It is to be determined at which biaxial strain in the (001) plane the strain normal to the plane of Si7Sn (P-43m) reaches -0.5 %, within 0.1 %. This is answered by calculations with MACE-MPA-0 in MACE 0.3.16. The available settings are limited to -1, -0.5, +0.5 and +1 %, and no runs are possible at other values.

Starting at +1 %, the first result is -1.0 %. Because a crystal that is stretched in a plane usually gets thinner across it and the current value is too low, +0.5 % is chosen for the next run. It yields -0.5 %. This result is accepted as within the tolerance, and the search is concluded.